Tuning the volume per atom of Ti8Al4CN3 (P-3m1) by strain along [1-100] under uniaxial stress

At which strain along [1-100] under uniaxial stress does the volume per atom of Ti8Al4CN3 (P-3m1) come to 13.36 Å³, within 0.01 Å³? We answer this with calculations using PET-MAD-S 1.6 in UPET 0.3.1. We restrict the calculations to the settings -3, -2, -1 and 0 %, since the setup admits no others.

We start at -3 % and obtain 13.08 Å³. The current value is too low. Since stretching a crystal usually gives it more volume, the search moves to -2 %, which gives 13.17 Å³. A straight line through the last two runs reaches the target at about +0.1 %. The nearest available setting is 0 %, and it gives 13.35 Å³. This lies within the tolerance, and the search ends after three runs.